The task here is to pick out, from 12 crystals with the rock-salt structure, one with a Debye temperature of 352.4 K to within 20.0 K. The Debye temperature is calculated one crystal after another, using SevenNet-0 in SevenNet.

From earlier calculations, the mean nearest-neighbour distance of each candidate is already known:

| candidate | mean nearest-neighbour distance (Å) |
|---|---|
| HfN | 2.269 |
| ScN | 2.256 |
| ZrN | 2.308 |
| ZrC | 2.361 |
| PbSe | 3.111 |
| ScSb | 2.957 |
| SnS | 2.925 |
| TiC | 2.168 |
| MgSe | 2.756 |
| BaS | 3.231 |
| CoS | 2.339 |
| HfC | 2.325 |

For crystals with the rock-salt structure, previous results show the Debye temperature is mostly lower where the mean nearest-neighbour distance is larger. We use this to pick the next candidate.

Starting with HfC, the calculated Debye temperature is 494.1 K.

The result is above the target, so the next candidate should have a larger mean nearest-neighbour distance. MgSe has 2.756 Å and comes out at 338.6 K.

Done. MgSe comes out at 338.6 K, within range of 352.4 K. That took two runs.